For Sn2SeS3 (R-3m), which biaxial strain in the (0001) plane brings the strain normal to the plane to 0.58 %? We accept a result within 0.10 %. Calculations are done with MACE-MPA-0, using MACE. The available settings are -2.4, -1.2, +1.2 and +2.4 %. No other values can be run.

Starting at -2.4 % gives 1.05 %. The value so far is too high. Since a crystal that is stretched in a plane usually gets thinner across it, the next setting is +1.2 %. It gives -0.51 %. The last two runs define a straight line. It meets the target at roughly -1.3 %. At -1.2 %, the nearest setting, we get 0.52 %. Close enough. The search stops after three runs.

Below are all the runs from above. They appear in the order in which they were made.

```
strain (%)  normal strain (%)
-2.4                     1.05
1.2                     -0.51
-1.2                     0.52
```